At which share of S replaced by Se does the volume per atom of Na2S (antifluorite) reach 23.556 Å³, within 0.100 Å³? This was determined by PBEsol calculations in VASP. Runs can be carried out at 0, 25, 50, 75 and 100 % and at no other settings.

The value obtained at 0 %, the starting point, is 22.788 Å³.
The value from the first run, taken at an end of the range, was too low. Since the search cannot go further in that direction, it proceeds to 25 %, where the value is 23.518 Å³.
This agrees with the target of 23.556 Å³ within the tolerance, and the search ends after two runs.